We have 10 crystals of space group Fm-3m that contain oxygen. We want one with a volume per atom of 12.1 Å³, give or take 0.1 Å³. Each candidate is calculated separately with PBEsol in Quantum ESPRESSO. The mean atomic mass is available for all candidates. Here are the values:

| candidate | mean atomic mass (u) |
|---|---|
| Sr2TiPbO6 | 52.63 |
| Ba2VSbO6 | 54.34 |
| Ca2TiSiO6 | 25.21 |
| Ba2VGaO6 | 49.13 |
| Ca2TiPbO6 | 43.12 |
| WMoO6 | 46.97 |
| BaSrRu2O6 | 52.31 |
| Sr2FeNiO6 | 38.58 |
| Sr2MnFeO6 | 38.20 |
| Ba2TiPbO6 | 62.57 |

We can lean on earlier results for crystals of space group Fm-3m that contain oxygen. In those, the volume per atom is mostly larger where the mean atomic mass is higher. So we pick candidates with that in mind.

1. The first candidate is Sr2FeNiO6. Its volume per atom comes out at 10.8 Å³.
2. That is too low. So we want a crystal whose mean atomic mass is higher. We take Ba2VGaO6, with a mean atomic mass of 49.13 u. It gives 12.1 Å³.

This is close enough to 12.1 Å³. So this crystal is the one we wanted.